Among 9 crystals of space group Pm, one with a density of 12.2 g/cm³, within 0.2 g/cm³, was sought. Candidates were calculated one after another with PBEsol in VASP.

The candidates and their known mean atomic masses are listed below.

<table>
<tr><th>candidate</th><th>mean atomic mass (u)</th></tr>
<tr><td>Ni3Ag3Bi2</td><td>114.7</td></tr>
<tr><td>TiRuWN3</td><td>62.5</td></tr>
<tr><td>Si5Ge</td><td>35.5</td></tr>
<tr><td>PdIrGe</td><td>123.8</td></tr>
<tr><td>CoNi2PdGe4</td><td>71.7</td></tr>
<tr><td>InAu</td><td>155.9</td></tr>
<tr><td>VNiSiGe</td><td>52.6</td></tr>
<tr><td>Ti2TaNi2Si3</td><td>59.8</td></tr>
<tr><td>Co2Pt2SiGe3</td><td>94.3</td></tr>
</table>

Earlier data on crystals of space group Pm linked a higher mean atomic mass with a higher density in most cases. This relation, limited to crystals of space group Pm, directed the search.

1. The first candidate was Si5Ge, with a calculated density of 2.9 g/cm³.
2. Below target, so the search moved to a higher mean atomic mass: InAu (155.9 u) gave 12.3 g/cm³.

This was the crystal sought, and the search for 12.2 g/cm³ ended after two runs.